# The mean nearest-neighbour distance of ZrN (rock salt) as a function of strain along [001] under uniaxial stress: search for the target value

For ZrN (rock salt), the strain along [001] under uniaxial stress giving a mean nearest-neighbour distance of 2.2900 Å within 0.0006 Å is located with PW91 calculations in SIESTA. Calculations can be carried out only at 0, +1, +2 and +3 %.

The calculation at 0 % yields 2.3020 Å.
The opening run at the outermost setting gave too high a value. The search was accordingly continued on the only side left, with +1 %, for which 2.2979 Å was obtained.
From a straight line through the last two results, the target is expected at about +2.9 %. The run at +3 %, the nearest possible, gives 2.2902 Å.
This result lies within the tolerance of the target value, so no further runs were made.

For reference, the runs are tabulated below in the order of execution.

| strain (%) | mean nearest-neighbour distance (Å) |
|---|---|
| 0 | 2.3020 |
| 1 | 2.2979 |
| 3 | 2.2902 |